Finding the biaxial strain in the (0001) plane at which GaAlN2 (P3m1) reaches a given volume per atom

We want to find the biaxial strain in the (0001) plane that brings the volume per atom of GaAlN2 (P3m1) to 11.010 Å³, with a tolerance of 0.010 Å³, using PET-OMat-S calculations in UPET. The setting cannot be varied freely here, because results can be obtained at -1.5, -1, -0.5 and 0 % and at no other values.

Starting at 0 %, we find 11.186 Å³. So far the value is too high. Since stretching a crystal usually gives it more volume, the next setting should lie on the side that corrects this, and we therefore try -1 %, which gives 11.012 Å³. This falls within the tolerance, and with it the search ends after two runs in all.